### Tuning the maximum zone-centre phonon frequency without LO shift of H2SeC4N (P2_1/c) through the pressure

Using r2SCAN+D3(BJ) in the unnamed code, we search for the pressure at which the maximum zone-centre phonon frequency without LO shift of H2SeC4N (P2_1/c) equals 3218.28 cm⁻¹ to within 0.50 cm⁻¹. Here the choice is limited: a run can be performed at 0, 0.5, 1 and 1.5 GPa, and at no other setting.

We begin at 0 GPa, where the calculation yields 3215.41 cm⁻¹.

The first run was made at one end of the range of settings, and its value came out too low. Only settings on one side of it are left to try, so we turn next to 1 GPa, which gives 3220.58 cm⁻¹.

A linear estimate from the last two runs places the target near 0.56 GPa. The nearest setting we can use is 0.5 GPa, and there the calculation gives 3218.11 cm⁻¹.

Since this is within the tolerance of the target, the search ends at this point.